### Which biaxial strain in its plane gives MoSeS (single layer) the wanted minimum direct gap

Which biaxial strain in its plane puts the minimum direct gap of MoSeS (single layer) at 1.80 eV, allowing 0.02 eV either way? Runs with HSE06@PBE in GPAW provide the answer. The geometries used here were relaxed in advance with r2SCAN. The calculations could be run only at 0, +1, +2 and +3 %.

The search begins at 0 %, which gives 2.03 eV. Starting at one end of the range gave a value above the target. The search can now only go in one direction. It continues with +2 %. The result there is 1.79 eV. That is within the tolerance, so the search ends here.